Which of the 16 crystals of space group C2/m reaches a Young's modulus of 272 GPa, within 10 GPa? To answer this, PET-MAD-S 1.6 calculations in UPET are run for one candidate at a time. From earlier calculations, the formation energies of the candidates are as follows.

```
candidate    formation energy (eV/atom)
In5Ag2                             0.02
Zr4Nb3N7                          -1.61
Ca3ZrHf2N6                        -1.83
Ga6SbPS4                          -0.35
TiMoN2                            -1.15
Cd2Sn2Te3Se                       -0.39
Al4Cu3                            -0.11
Mg2ZnC3N6                         -0.60
TiTa3C2                           -0.76
Zr8CN7                            -1.89
Ta6AlSiB4                         -0.55
Rb2CaHfSe4                        -1.75
Y6ScInN8                          -1.76
Zr2TiN3                           -1.94
Zr2HfN3                           -1.96
CuSbS2                            -0.17
```

Guiding the choice is a trend seen in earlier results for crystals of space group C2/m, where a higher formation energy mostly goes with a lower Young's modulus.

The search opens with Rb2CaHfSe4, which gives 66 GPa. Too low. Next comes Zr2TiN3, whose formation energy is lower, at -1.94 eV/atom, and its result is 340 GPa. From a linear estimate through the last two results, the target lies near a formation energy of -1.89 eV/atom. The closest remaining candidate is Zr8CN7, at -1.89 eV/atom, which gives 344 GPa. Moving away from the target, the result for Zr8CN7 goes against the rule of thumb, and the formation energy is evidently not all that counts. The search goes on. With the result too high, Y6ScInN8 is chosen for its higher formation energy of -1.76 eV/atom. It yields 266 GPa. With this result, the crystal sought has been found.